Using PBE+D3(BJ) in VASP, runs at several settings of the biaxial strain in the (001) plane are made until the mean nearest-neighbour distance of VSn2Se4S2 (Cm) lies within 0.0004 Å of 2.5551 Å. Calculations are available only at 0, +0.75, +1.5 and +2.25 %.

A first calculation at 0 % gives 2.5493 Å. So far the value is too low. The next setting, +0.75 %, is chosen on the side indicated by the fact that stretching a crystal usually moves its atoms apart, and it gives 2.5533 Å. The change was in the right direction, though too small, so +2.25 % is tried next, with 2.5576 Å. From a linear estimate through the last two points, the target lies at about +1.38 %. The run at the nearest available setting, +1.5 %, gives 2.5548 Å. This run is within the tolerance, and the search concludes after four runs.